Tuning the mean nearest-neighbour distance of Co2PdRuSi8 (P4/mmm) by pressure

The task is to find the pressure at which Co2PdRuSi8 (P4/mmm) has a mean nearest-neighbour distance of 2.322 Å, within 0.002 Å. The runs use PET-OMAD-S in UPET. The calculations can be done at 0, 2, 4 and 8 GPa and at no other setting.

Start at 8 GPa. Result: 2.289 Å. Because pressure usually brings the atoms closer together and the current value is too low, the next setting to try is 4 GPa. This yields 2.305 Å. By a linear estimate the target lies near -0.2 GPa. The nearest setting available is 0 GPa. Result: 2.322 Å. The tolerance is met. The search stops here.